Goal: find the biaxial strain in the (100) plane that gives AlCuTe2 (I-42d) a density of 5.364 g/cm³, to within 0.010 g/cm³. Method: MACE-MPA-0+D3(BJ) in MACE. Only -3, -1.5, 0, +1.5 and +3 % can be used as settings.

At +3 %, the first run gives 5.199 g/cm³. The current result is too low. We know that stretching a crystal usually lowers its density. So we move to 0 %. The result there is 5.297 g/cm³. A straight line through the last two runs reaches the target at about −2.1 %. The nearest available setting is −1.5 %. It gives 5.358 g/cm³. The tolerance is met, and no further run is needed.